This section searches for the biaxial strain in the (0001) plane that brings the mean nearest-neighbour distance of AlGaSbAs (R3m) to 2.5426 Å, to within 0.0010 Å, using PBE calculations in CP2K 2026.2. The choice is limited to -0.8, 0, +0.8 and +1.6 %, since these are the only settings at which runs can be made.

The first run, at 0 %, gives 2.5490 Å. Here the value is too high, and stretching a crystal usually moves its atoms apart. This points to -0.8 % as the next setting, which yields 2.5421 Å. This is close enough to the target to fall within the tolerance, and the search finishes with two runs. An interpolation between the runs places the exact value of 2.5426 Å at about -0.742 %.